Candidates: 11 crystals that contain titanium. Target density: 7.7 g/cm³, within 0.2 g/cm³. Method: PET-MAD-S 1.6 in UPET, one candidate at a time.

The table below gives the known mean atomic mass of each candidate.

```json
[
  {"candidate": "Ti6GaIn", "structure": "P-6m2", "mean atomic mass (u)": 59.0},
  {"candidate": "TiNb5N6", "structure": "R32", "mean atomic mass (u)": 49.7},
  {"candidate": "TiTaC2", "structure": "Pmmn", "mean atomic mass (u)": 63.2},
  {"candidate": "TiSi3O8", "structure": "C222", "mean atomic mass (u)": 21.7},
  {"candidate": "TiO", "structure": "C2/m", "mean atomic mass (u)": 31.9},
  {"candidate": "HfTi3N4", "structure": "P4/mmm", "mean atomic mass (u)": 47.3},
  {"candidate": "Ti3TaSi3Ge", "structure": "Pm", "mean atomic mass (u)": 60.2},
  {"candidate": "Hf2TiTaSi8", "structure": "Pm", "mean atomic mass (u)": 67.5},
  {"candidate": "Hf3TiO8", "structure": "P4/mmm", "mean atomic mass (u)": 59.3},
  {"candidate": "HfTiW2Mo2", "structure": "Imm2", "mean atomic mass (u)": 131.0},
  {"candidate": "Zr2HfTiO8", "structure": "Cmmm", "mean atomic mass (u)": 44.7}
]
```

The choice is guided by earlier results for crystals that contain titanium. There, a higher mean atomic mass usually means a higher density.

The opening candidate, TiSi3O8, yields 3.9 g/cm³. The result falls short of the target. So the search moves to a higher mean atomic mass, picking TiTaC2 (63.2 u). The result is 9.9 g/cm³. The linear estimate calls for a mean atomic mass near 48.0 u. The closest remaining candidate is HfTi3N4, with 47.3 u. The result is 7.7 g/cm³. The result for HfTi3N4 is 7.7 g/cm³, which meets the target. The search is done.